**How the biaxial strain in the (100) plane was adjusted to set the strain normal to the plane of CoIr2Ru3 (C2/m)**

The task was to find the biaxial strain in the (100) plane that brought the strain normal to the plane of CoIr2Ru3 (C2/m) to 0.3 %, within 0.1 %. Each run was a PBEsol calculation done in VASP. We restricted ourselves to -1, -0.5, +0.5 and +1 %, because no calculations could be carried out at any other setting.

We began with a run at -1 %, which gave 0.6 %.

At this point the value was too high. We knew that a crystal that is stretched in a plane usually gets thinner across it, so we chose -0.5 % as the next setting, on the side that this pointed to. It gave 0.3 %.

That was close enough, and the search ended here.